The goal is a volume per atom of 11.75 Å³ for Ni3Pt (Cu3Au type), within 0.01 Å³. We vary the pressure and calculate each setting with TPSS in VASP. The workflow accepts only 0, 2, 4 and 6 GPa as settings, so the answer has to come from this list.

Our first run uses 0 GPa and returns 11.86 Å³. With the value too high, we turn to 4 GPa, because pressure lowers the volume per atom. This run gives 11.66 Å³.

Fitting a straight line to the last two runs puts the target near 2.2 GPa. We take 2 GPa, the closest setting, which yields 11.75 Å³. With this result inside the tolerance, the search is complete.